This entry seeks the pressure at which LaYAl2O6 (Imm2) has a change in volume per atom of -4.2 %. A deviation of 0.2 % is accepted. The runs use PBEsol in Quantum ESPRESSO. Each run must use one of the settings 3, 6, 9 and 12 GPa.

Run one is at 12 GPa. It gives -5.3 %. The first setting tried was the outermost one available. The value it produced was too low. Only one direction is left open. The next run uses 9 GPa and returns -4.1 %.

The tolerance is met. The search is complete after two runs. The exact target of -4.2 % corresponds to roughly 9.25 GPa. This follows from interpolation between the runs.